### Finding the biaxial strain in the (001) plane that gives CoNi2IrSi4 (Pm) the density we want

Our task is to find the biaxial strain in the (001) plane at which CoNi2IrSi4 (Pm) has a density of 7.905 g/cm³, within 0.020 g/cm³. We shall do this by running PET-MAD-S 1.6 calculations in UPET 0.3.1. You cannot pick any setting you like, though. A run can be carried out at -2.4, -1.2, 0, +1.2 and +2.4 % only.

A first run at -2.4 % returns 8.230 g/cm³. With the value currently too high, we can use the fact that stretching a crystal usually lowers its density. This points us to -1.2 %, which gives 8.121 g/cm³.

A linear estimate from the last two runs points to about +1.2 %. The nearest setting we can use is +1.2 %, and it gives 7.905 g/cm³. This lies within the tolerance, so the search is finished after three runs.